The question is which of 11 crystals that contain zinc has a band gap of 0.84 eV, within 0.09 eV. We calculate the band gap for one candidate at a time, with GLLB-SC in GPAW. All structures come from a preceding relaxation carried out with r2SCAN. For every candidate, the mean atomic mass is known beforehand. It is given in the following table.

```
candidate	structure	mean atomic mass (u)
ZnCdHgTe3	Imm2	126.9
Mg3Zn2CdSe3S3	P31m	54.1
Zn3HgS4	P3m1	65.6
Mg3Zn3Cd2S8	Cmm2	46.9
MgZnTeSe	P3m1	74.1
ZnCd3HgSe5	Cm	99.8
Zn3HgTe4	P3m1	113.4
MgZn2CdTe4	Pmm2	97.2
MgZnCd2Te4	Cm	103.1
Zn3Cd3Te4SeS	Pm	96.2
Zn6Te3Se2S	P3m1	80.4
```

For crystals that contain zinc, earlier results indicate that the band gap is mostly smaller when the mean atomic mass is higher. The next candidate is chosen with this in mind.

Run 1: Zn3HgS4, which gives 1.88 eV.

Since we are above the target, we move to a higher mean atomic mass. Zn3Cd3Te4SeS, at 96.2 u, gives 0.82 eV.

The search is complete: this is the crystal we were after, found after two runs.